The exercise asked at which biaxial strain in the (0001) plane the volume per atom of ZnHgS2 (R3m) reached 22.763 Å³, within 0.040 Å³. Calculations with PBE+D3(BJ) in GPAW were used to answer it. Runs could be carried out only at 0, +1, +2 and +3 %, so the search was restricted to these settings.

We began at 0 % and obtained 22.493 Å³. At this stage the value was too low. It is known that stretching a crystal usually gives it more volume. The search therefore continued with +2 %, and the result was 23.033 Å³. According to a straight line through the two latest points, the target lay near +1.0 %. A run at +1 %, as close to this as possible, gave 22.764 Å³. The value was within the tolerance of the target, which ended the search.